This part of the data set asks at which biaxial strain in the (0001) plane the strain normal to the plane of TaS2 (R3m) reaches -0.63 %, within 0.06 %. The answer comes from calculations with optB88-vdW in VASP. Within this data set, results can only be looked up at -2, -1, +1 and +2 %.

Starting at +1 %, the calculation gives -0.32 %. We know that a crystal that is stretched in a plane usually gets thinner across it. With the value so far too high, the next run is placed at +2 %. It gives -0.64 %. This is within the tolerance, and the search ends after two runs.